**Screening crystals that contain zinc by minimum direct gap**

Of 14 crystals that contain zinc, one is sought whose minimum direct gap is 4.0 eV, within 0.2 eV. Runs use PBE0@PBE in GPAW, one candidate after another. The structures used here were relaxed in advance at the PBEsol level.

The candidates, with their known mean atomic mass:

| candidate | structure | mean atomic mass (u) |
|---|---|---|
| BaZnF4 | Cmc2_1 | 46.45 |
| Sr2ZnMoO6 | Fm-3m | 43.26 |
| MgZn2O3 | Cmc2_1 | 33.84 |
| ZnCd3Se4 | P3m1 | 89.81 |
| Zn2Cd4Te5Se | Pmm2 | 108.11 |
| Mg2Zn3Cd3O8 | P3m1 | 44.37 |
| ZnS | P3m1 | 48.72 |
| Zn3CdSe4 | Pm | 78.05 |
| Nb2ZnCdS7 | C2 | 53.46 |
| ZnCd3Se4 | P-43m | 89.81 |
| MgZnO2 | I4_1/amd | 30.42 |
| Zn5HgS6 | P3m1 | 59.99 |
| MgZn4CdTe6 | C2 | 96.99 |
| Zn2Al3GaO8 | R-3m | 29.24 |

Among crystals that contain zinc, a higher mean atomic mass has mostly gone with a smaller minimum direct gap in earlier results. The search uses this as a guide, within crystals that contain zinc. First candidate: Zn2Al3GaO8. It gives 6.2 eV. Too high. The next candidate should have a higher mean atomic mass, so Zn5HgS6 (59.99 u) is tried. It gives 2.7 eV. On a linear estimate the target needs a mean atomic mass of about 48.57 u. Among the remaining candidates, ZnS is closest at 48.72 u. Its result is 4.2 eV. This is the crystal that was looked for, so the search ends here.